**Matching a wanted formation energy within crystals that contain magnesium: a computational search**

Which of 13 crystals that contain magnesium has a formation energy of −2.893 eV/atom, within 0.090 eV/atom? We calculate the formation energy one candidate at a time with PBE+D3 in SIESTA 5.4.2.

Earlier calculations give the mean nearest-neighbour distance of each candidate, listed below.

```
candidate,mean nearest-neighbour distance (Å)
Mg3CdI2N2 (Cmm2),2.288
Mg6TeSeS4 (R3),2.496
MgHgI4 (P-4m2),2.819
MgZnSiO4 (Imma),1.800
MgZnSiGeO6 (R3),1.867
Mg2SiO4 (Pnma),1.777
MgZnCdO3 (Cm),2.022
MgSnO2 (P4mm),2.086
MgHgTeSe (R3m),2.672
Mg3HgTeS3 (Cm),2.521
MgGeN2 (R3m),1.902
Mg2SiO4 (Pbam),1.884
Mg2CdHg3Te6 (C2),2.795
```

Among crystals that contain magnesium, a larger mean nearest-neighbour distance has mostly gone with a higher formation energy in earlier results. We use this to pick candidates. Our first calculation, for MgZnCdO3, yields −1.849 eV/atom. The value is above the target. The next candidate should have a smaller mean nearest-neighbour distance. Mg2SiO4 (Pnma) has 1.777 Å, and it gives −2.969 eV/atom. This is the crystal we were after, which completes the search.